Among 13 crystals of four elements, one with a band gap of 4.197 eV within 0.200 eV is sought. PBE calculations in the unnamed code, one candidate at a time. The formation energy of the candidates, from earlier calculations:

| candidate | formation energy (eV/atom) |
|---|---|
| NiSnBi2O6 (Cm) | -1.1198 |
| La2ScAlO6 (P-6m2) | -3.2510 |
| Si2SnPbC2 (Imm2) | 0.2367 |
| NbVCN (Pmm2) | -0.6254 |
| CsAgAuCl3 (Ama2) | -0.8839 |
| CsKPdBr4 (Pmmm) | -1.2866 |
| MgHfSi2O7 (C2) | -2.9699 |
| ZrHfSi2O8 (Pm) | -2.9253 |
| KLaSn2O6 (Pmm2) | -2.0812 |
| Fe2SnPbO6 (P4/mmm) | -1.0781 |
| SrTi2PbO6 (I-42m) | -2.7075 |
| Ba2GaPO6 (Pmm2) | -2.2728 |
| Ca2TiRuO6 (Fm-3m) | -2.4072 |

Earlier results for crystals of four elements show that a higher formation energy mostly goes with a smaller band gap. This guides the choice of candidates.

Candidate 1 is MgHfSi2O7, with a band gap of 4.856 eV.

The result is too high, which points to a higher formation energy. The next candidate is therefore SrTi2PbO6, with a formation energy of -2.7075 eV/atom, and it gives 1.946 eV.

The last two results, joined linearly, point to a formation energy of about -2.9105 eV/atom. Of those left, ZrHfSi2O8 is closest (-2.9253 eV/atom). Result 4.221 eV.

Match found after three runs: this crystal meets 4.197 eV within tolerance.